The target is a volume per atom of 21.81 Å³ (within 0.10 Å³) for SnF3 (Fm-3m). Calculations with HSE06 in VASP 6.6.1 locate the required share of Sn replaced by Pb. Runs are available at 0, 25, 75 and 100 % and at no intermediate values.

We start at 0 % and obtain 20.87 Å³. An initial calculation at the limit of the range gave a value below the target. Only settings in one direction are therefore left, and 75 % follows with 22.34 Å³. Following a straight line through the latest pair of runs points to roughly 48 %. The calculation at 25 % returns 21.83 Å³. This lies within the tolerance of the target, so the search ends after three runs.